### Finding the biaxial strain in the (0001) plane at which WMoSe4 (P-6m2) reaches a wanted mean nearest-neighbour distance

This search targets a mean nearest-neighbour distance of 2.5351 Å (within 0.0009 Å) for WMoSe4 (P-6m2), varying the biaxial strain in the (0001) plane. All runs use SevenNet-l3i5+D3(BJ) in SevenNet 0.13.0. Runs can be performed at -1, 0, +1 and +2 %, but not at any intermediate setting.

Starting at -1 %, we obtain 2.5289 Å.

So far the value is too low. We know that stretching a crystal usually moves its atoms apart, so the search continues with +1 % and obtains 2.5404 Å.

By a linear estimate the target lies near +0.1 %. The nearest setting we can use is 0 %, which gives 2.5345 Å.

This is within the tolerance, so the search ends here after three runs.